## Selecting from crystals that contain aluminium by Young's modulus

Here the question is which of 13 crystals that contain aluminium reaches a Young's modulus of 97.7 GPa, within 8.0 GPa. The candidates are calculated with PET-MAD-S 1.6 in UPET, one at a time.

For each candidate, the volume per atom is known from earlier calculations:

| candidate | volume per atom (Å³) |
|---|---|
| AlIn4Sb3N2 (R3m) | 25.21 |
| AlGaIn4As6 (P3m1) | 26.55 |
| Al4RuOs (P2_1/c) | 13.92 |
| Al6As3P2N (Cm) | 19.63 |
| V2Al (I4/mmm) | 14.07 |
| Al2In3Sb4As (Cm) | 31.15 |
| GaAlP2 (P3m1) | 20.43 |
| Al3Ga3AsN5 (P3m1) | 12.38 |
| Sc6AlInN8 (Cm) | 11.09 |
| Nb6AlAu (Pm-3) | 17.67 |
| GaAlAs2 (P3m1) | 22.89 |
| BaAlS2F (P4/mmm) | 19.03 |
| Al3GaBi2SbP (Cm) | 28.11 |

Since earlier results for crystals that contain aluminium show that a larger volume per atom mostly goes with a lower Young's modulus, we can use the volume per atom to guide the choice.

1. For the first candidate, Al4RuOs, the Young's modulus is 255.4 GPa.
2. Too high. AlGaIn4As6, with a larger volume per atom of 26.55 Å³, comes next. It yields 76.0 GPa.
3. A linear estimate from the two most recent results suggests a volume per atom of roughly 25.02 Å³. The closest candidate left is AlIn4Sb3N2, at 25.21 Å³, which yields 56.6 GPa.
4. Here the result for AlIn4Sb3N2 went the wrong way, against what the rule of thumb suggests. The volume per atom is therefore not all that counts. We continue with the search. As the value falls short of the target, a crystal with a smaller volume per atom is chosen next. This is GaAlP2, at 20.43 Å³, and the result is 122.2 GPa.
5. Joining the last two results with a straight line points to a volume per atom near 22.22 Å³. The closest remaining candidate is GaAlAs2, at 22.89 Å³, which yields 100.3 GPa.

That is close enough to 97.7 GPa, and the search ends with this crystal.